Matching a target effective electron mass within crystals that contain aluminium

Question: which of 9 crystals that contain aluminium reaches an effective electron mass of 0.35 mₑ, within 0.01 mₑ? I compute candidates one by one using MS2 in GPAW 26.7.0. All calculations start from structures relaxed with PBEsol. The table below lists the band gap of every candidate, taken from earlier calculations.

```json
[
  {"candidate": "AlGaIn2S6 (R3)", "band gap (eV)": 1.5},
  {"candidate": "Al3As2P (P3m1)", "band gap (eV)": 1.7},
  {"candidate": "Al2GaInSbAsP2 (Pm)", "band gap (eV)": 0.7},
  {"candidate": "AlGa4InN6 (Cm)", "band gap (eV)": 1.7},
  {"candidate": "Ga3AlN4 (P-43m)", "band gap (eV)": 2.5},
  {"candidate": "Al6TeO12 (R-3)", "band gap (eV)": 3.9},
  {"candidate": "AlBBiAs (R3m)", "band gap (eV)": 0.6},
  {"candidate": "YAlN2 (P-4m2)", "band gap (eV)": 1.0},
  {"candidate": "ScAlGaN3 (P3m1)", "band gap (eV)": 1.7}
]
```

Guide for the choice: in earlier results for crystals that contain aluminium, crystals with a larger band gap have mostly had a larger effective electron mass. I start with AlGa4InN6, which gives 0.16 mₑ. Too low. I pick Al6TeO12, with a larger band gap of 3.9 eV, and get 0.52 mₑ. A linear estimate places the target at about 2.9 eV in band gap. Among the remaining crystals, Ga3AlN4 (2.5 eV) is nearest. Its result is 0.20 mₑ. The search closes without a hit. Aiming at 0.35 mₑ, I expected the wanted band gap to fall between 2.5 eV and 3.9 eV, following the results so far and the search rule. No candidate left untried falls in that range. My closest result was 0.20 mₑ, for Ga3AlN4.